For NbGe2 (P6_222), the task is to tune the share of Nb replaced by Ta until the formation energy is −0.30 eV/atom, within 0.01 eV/atom. Each setting is calculated with r2SCAN in GPAW. The available settings are 0, 33.3, 66.7 and 100 %, and any answer must come from this list.

A first run at 100 % yields −0.21 eV/atom. The first run already used the setting at the end of the range, and its value came out too high. Only settings on one side remain, so the next run used 66.7 %, which gave −0.26 eV/atom.

A straight line through the last two runs reaches the target at about 40 %. The nearest setting available is 33.3 %, and it gives −0.30 eV/atom. This result is inside the tolerance, so the search is complete.